Question: which of 14 crystals of three elements has an effective hole mass of 1.617 mₑ, within 0.050 mₑ? The effective hole mass is calculated with PBEsol in VASP 6.6.1, one candidate at a time. The geometries come from an earlier relaxation with r2SCAN.

Below is the band gap for each candidate, taken from earlier calculations.

```
candidate,structure,band gap (eV)
Sc2AlN3,C2/m,0.369
Sr3Ti2O7,I4/mmm,1.862
B4PN3,Cm,0.663
Sr3Sn2O7,I4/mmm,2.195
NaAuTe4,P2/c,0.424
Ti2Si3C5,P3m1,1.178
Al3Ga4As7,Cm,1.004
CaZrO3,P4mm,3.363
ScInO3,R-3c,1.925
Sr3Hf2O7,I4/mmm,3.584
Si5SnC6,Pm,0.818
ZrSiC2,P6_3mc,0.799
ZrSnO3,P4mm,1.260
HfGeO4,Cmmm,1.598
```

Among crystals of three elements, earlier results link the two properties. When the band gap is larger, the effective hole mass is mostly larger. The choice follows this.

For Sc2AlN3, the first candidate, the calculation gives 0.303 mₑ. The result is below the target. So the next pick is Sr3Sn2O7, with a larger band gap of 2.195 eV. It gives 1.261 mₑ. Since the result is too low, the next candidate has a larger band gap. This is CaZrO3, with 3.363 eV. Its result: 1.611 mₑ. This is the crystal that was sought.